## Finding the thickness of a film with (11-20) faces for a set density of states near the Fermi level in ZrTaCN (R3m)

Runs with MS2 in GPAW 26.7.0 determine the thickness of a film with (11-20) faces at which ZrTaCN (R3m) has a density of states near the Fermi level of 0.47 states/eV per atom, within 0.01 states/eV per atom. The geometries rest on a prior relaxation with PBE, a different method from the one used for the values. Runs are possible at 4.8, 6.4, 8 and 9.6 Å only.

Starting at 6.4 Å, the calculation gives 0.42 states/eV per atom. That falls short of the target. To learn which way to go, a second run at 4.8 Å follows and returns 0.47 states/eV per atom. This meets the target of 0.47 states/eV per atom within the tolerance, so no further run follows.